**Volume per atom of GaB5Sb3N3 (C2) as a function of pressure**

At which pressure does the volume per atom of GaB5Sb3N3 (C2) equal 16.4 Å³, within 0.1 Å³? PET-OMAD-S+D3(BJ) calculations in UPET are used to answer this. Runs are available at 0, 1.5, 3 and 6 GPa and at no intermediate or further settings.

The first run, at 6 GPa, gives 14.8 Å³. The result so far is too low. Since pressure lowers the volume per atom, the next run used 3 GPa, which gave 15.9 Å³. Drawing a straight line through the last two points puts the target near 1.6 GPa. The run at 1.5 GPa, the nearest available setting, gives 16.4 Å³. This is sufficiently close to the target of 16.4 Å³, so the search ends after three runs.

For reference, the runs described above are collected in the table below in the order in which they were made.

| pressure (GPa) | volume per atom (Å³) |
|---|---|
| 6 | 14.8 |
| 3 | 15.9 |
| 1.5 | 16.4 |